The goal here is to find the pressure at which In2Au (antifluorite) has a mean nearest-neighbour distance of 2.80 Å, within 0.01 Å. We answer this with WC, using SIESTA. Keep in mind that the settings are fixed in advance. Only 0, 2, 4 and 8 GPa can be used.

The search begins with a run at 0 GPa, which gives 2.85 Å. At this point the value is too high. It is known that pressure usually brings the atoms closer together, so the search moves to 2 GPa. The result there is 2.82 Å. From the last two runs, a linear estimate gives about 3.3 GPa. The run at 4 GPa, the nearest setting available, yields 2.80 Å. That is close enough to 2.80 Å, and no further runs are needed.